# How the pressure controls the change in volume per atom of Hf2Ti3SiCN3 (Imm2)

Using VASP and PBEsol, we look for the pressure at which the calculated change in volume per atom of Hf2Ti3SiCN3 (Imm2) equals -2.047 %, allowing a deviation of 0.100 %. The calculations in this exercise can only be run at the following settings: 1.5, 3, 4.5 and 6 GPa.

The first calculation, at 6 GPa, yields -3.911 %. Run one took an extreme setting and fell short. Settings on one side are all that is left. Trying 3 GPa gives -1.997 %. That is close enough to the target of -2.047 %, and the search stops after two runs.